### Finding the biaxial strain in the (001) plane that gives PdPb2 (I4/mcm) a chosen volume per atom

Suppose we need the volume per atom of PdPb2 (I4/mcm) to be 24.70 Å³, within 0.02 Å³. We find the biaxial strain in the (001) plane that achieves this by calculating with PET-OMat-S in UPET at one setting after another. Only a fixed set of settings is available for the runs, namely -1, -0.5, 0, +0.5 and +1 %.

Our first calculation is at -1 %. The result is 24.22 Å³. The result so far is too low. Since stretching a crystal usually gives it more volume, the next setting should lie on the side that corrects this, so we ran -0.5 %, which gave 24.35 Å³. A linear estimate from the last two runs puts the target at roughly +0.85 %. The nearest setting available is +1 %, and the run there yields 24.70 Å³. The result at +1 %, 24.70 Å³, is within the tolerance, so we stop here.